Of 13 crystals that contain tin, one is sought whose volume per atom is 16.2 Å³, within 1.0 Å³. Runs use PBE in VASP, one candidate after another.

The table lists the mean atomic mass of each candidate, which is already known.

```
candidate           mean atomic mass (u)
SnTe3 (Fd-3m)                      125.4
Sn4AsSe (P4mm)                     104.8
AlSnH4 (P4/mmm)                     25.0
HfSn2Se6 (R-3)                      98.9
Ca2Sn2N (P-3m1)                     66.3
SiSnTeSe3 (P4/mmm)                  85.2
SnH2 (P6/mmm)                       40.2
Hf2SnTe6 (P-31m)                   137.9
Cd2SnO3 (Cmmm)                      65.3
SnS4 (P-43m)                        49.4
SnS4 (I-43m)                        49.4
Ge7Sn (P6_3mc)                      78.4
Sn2I (rutile)                      121.4
```

Earlier results for crystals that contain tin show that those with a higher mean atomic mass mostly have a larger volume per atom. This guides the choice here, though the rule is drawn from crystals that contain tin only. The search starts with Hf2SnTe6, whose volume per atom comes out at 33.3 Å³. Since the value is too high, HfSn2Se6 is chosen for its lower mean atomic mass of 98.9 u. Its result is 30.9 Å³. That is too high, so next comes a crystal with a lower mean atomic mass: Cd2SnO3, at 65.3 u. It gives 16.1 Å³. The crystal matches the target of 16.2 Å³, so no further crystals need checking.